Finding the strain along [001] under uniaxial stress that gives SrLi2Nb2O7 (I4/mmm) a target volume per atom

We ask at which strain along [001] under uniaxial stress the volume per atom of SrLi2Nb2O7 (I4/mmm) reaches 12.12 Å³, within 0.01 Å³. We answer this with PBE calculations in VASP 6.6.1. Calculations are available only at 0, +0.5, +1 and +1.5 %.

The first run, at 0 %, gives 12.08 Å³.

The result to date is too low. The next step follows from the fact that stretching a crystal usually gives it more volume. Setting +0.5 % gives 12.12 Å³. This agrees with the target within the tolerance, and the search ends.